Here the target is a strain normal to the plane of -1.54 % for CaZnO2 (Pmmn), within 0.20 %, and the quantity we vary is the biaxial strain in the (001) plane. Calculations are done with PBEsol in VASP. Keep in mind that calculations are available only at -2.4, -1.2, +1.2 and +2.4 %, so the answer has to be one of these settings.

At -1.2 %, the first calculation yields 0.84 %. So far the result is too high. Recall that a crystal that is stretched in a plane usually gets thinner across it. Following that, we try +2.4 % next and obtain -1.45 %. The target is met within the tolerance, and the search is complete.